Task: among 15 films that contain aluminium, find one with an electron affinity of 3.59 eV ± 0.09 eV. Each candidate is calculated separately with PBE in CP2K. Previous calculations provide the band gap for each candidate, shown in the table.

\begin{tabular}{lrrr}
\hline
candidate & crystal structure & film & band gap (eV) \\
\hline
Sc3AlIn2N6(100) & C2/m & 13.5 Å & 1.516 \\
Al2SbAs(11-20) & R3m & 4.2 Å & 1.728 \\
LaLu2AlO6(11-20) & – & 8 Å, Al at the surface & 3.639 \\
NbAlO4(001) & C2/m & 18.7 Å & 3.192 \\
AlGaCu2O4(010) & C2/m & 4.4 Å & 0.693 \\
Al2GaInN4(100) & I-4 & 9.2 Å & 0.478 \\
ZnAlInS4(11-20) & R3m & 9.9 Å & 1.260 \\
AlCuS2(110) & I-42d & 5.7 Å & 1.171 \\
ScAlO3(001) & Pnma & 9.9 Å & 3.510 \\
AlIn4As5(010) & Cm & 8.6 Å & 0.989 \\
Al2AsP(11-20) & R3m & 5.9 Å & 0.355 \\
Al3Sb2As(11-20) & P3m1 & 4.3 Å & 1.648 \\
Al2GaP3(010) & Imm2 & 5.8 Å & 0.615 \\
GaAlP2(100) & P-4m2 & 13.6 Å & 1.040 \\
TaAlO4(010) & Pbcn & 11.4 Å & 3.311 \\
\hline
\end{tabular}

Guide for the choice: in earlier results for films that contain aluminium, the electron affinity was mostly smaller where the band gap was larger.

The calculation for GaAlP2(100), the first candidate, yields 4.46 eV. The result is above the target. We move to a larger band gap and take Al2SbAs(11-20) (1.728 eV), which gives 3.73 eV. Too high, so next comes a crystal with a larger band gap: NbAlO4(001), at 3.192 eV. It gives 3.73 eV. The value exceeds the target, so the next candidate has a larger band gap. TaAlO4(010), at 3.311 eV, gives 3.63 eV. This crystal is the one sought, and the search ends here.